Task: find the shear strain ε_xy at which the energy above the undeformed crystal of Pt (fcc) reaches 6.8 meV/atom, within 0.3 meV/atom. Calculations use LDA in the unnamed plane-wave code. We can run at +0.29, +0.57, +0.86, +1.14, +1.43, +1.71 and +2 % and at no other setting.

At +0.29 %, the first calculation gives 0.1 meV/atom. It is known that the energy rises as the crystal is deformed further. The value is too low, so +1.14 % is the next setting. It gives 2.2 meV/atom. The step was too small. Going further, to +1.43 %, gives 3.5 meV/atom. Right direction, too small a step. We go on to +2 %. Result: 6.8 meV/atom. That meets the target of 6.8 meV/atom within the tolerance. No further runs are needed.